The minimum direct gap across crystals that contain tellurium: a search for one value

Among 10 crystals that contain tellurium, we look for one with a minimum direct gap of 0.746 eV, within 0.030 eV. We calculate candidates one by one with r2SCAN in VASP. Before these calculations, we relax the crystal structures with r2SCAN+D3(BJ). We already know the mean atomic mass of every candidate, as the table shows.

```
candidate           mean atomic mass (u)
Bi5SbTe5Se4 (P3m1)                141.37
MoTeSe (P6_3mc)                   100.84
GaBi5Te5Se4 (P3m1)                137.90
W2TeSe2S (P3m1)                   114.21
W4TeSe6S (Cm)                     114.07
Sb2Te2S (Cm)                      106.16
W4TeSe4S3 (P3m1)                  106.25
In2TeSe (P6_3mc)                  109.05
P8TeSe11 (P1)                      62.20
Bi2Te2S (Cm)                      141.04
```

For crystals that contain tellurium, earlier results link a higher mean atomic mass to a smaller minimum direct gap in most cases. We let this steer the search.

First we calculate W2TeSe2S, which gives a minimum direct gap of 0.852 eV.

The value is too high. Next comes Bi2Te2S, whose mean atomic mass of 141.04 u is higher, and it gives 0.762 eV.

This is the crystal we are looking for, so the search stops here.